# Co2Sn3Pb (Fmm2): setting the maximum zone-centre phonon frequency without LO shift by pressure

The question is which pressure brings the maximum zone-centre phonon frequency without LO shift of Co2Sn3Pb (Fmm2) to 216.54 cm⁻¹, within 2.00 cm⁻¹. Calculations with PBEsol in the unnamed code answer it. Runs are possible only at 0, 2, 4, 6 and 8 GPa.

Run one is at 0 GPa. It gives 212.27 cm⁻¹. The first setting lay at the edge of the range. The resulting value was too low. The search could only continue in one direction. It continued with 2 GPa. The value there is 222.24 cm⁻¹. The results for 0 GPa and 2 GPa straddle 216.54 cm⁻¹. These settings are neighbours. Neither result is close enough. 0 GPa gives the nearest value, 212.27 cm⁻¹. A straight line between the two results meets the target near 0.9 GPa.